**Biaxial strain in the (001) plane needed for a given density in K2TaNbO6 (Amm2)**

Target: a density of 5.82 g/cm³ ± 0.01 g/cm³ for K2TaNbO6 (Amm2). Setting varied: biaxial strain in the (001) plane. Method: PET-MAD-S 1.6, run in UPET. Runs are possible only at the following settings: -1.5, -0.75, 0, +0.75 and +1.5 %.

A first run at 0 % yields 5.76 g/cm³.

So far the value is too low, and stretching a crystal usually lowers its density. Hence the next run uses -1.5 %. Result: 5.82 g/cm³.

This lies within the tolerance of the target, so no further run is needed. Total: two runs.